Target: a minimum direct gap of 0.705 eV for Ga3InP4 (Cm), within 0.040 eV. Calculations with PBEsol in VASP 6.6.1 search over biaxial strain in the (100) plane. Available settings for runs: 0, +1.2, +2.4 and +3.6 %, and none in between.

At +1.2 %, the result is 1.016 eV.
That is too high, and one run does not show which way to go. A second run at 0 % gives 1.134 eV.
A linear estimate from the last two runs puts the target near +4.4 %. The closest setting, +3.6 %, yields 0.624 eV.
The target lies between the results at +1.2 % and +3.6 %, so +2.4 % is next. It gives 0.800 eV.
The target of 0.705 eV lies between the results for +2.4 % and +3.6 %, the two neighbouring settings, and is matched by neither within tolerance, so no setting is found. +3.6 % is closest, with 0.624 eV. A linear estimate between them gives about +3.0 %.

Table of runs, in order of execution:

| strain (%) | minimum direct gap (eV) |
|---|---|
| 1.2 | 1.016 |
| 0 | 1.134 |
| 3.6 | 0.624 |
| 2.4 | 0.800 |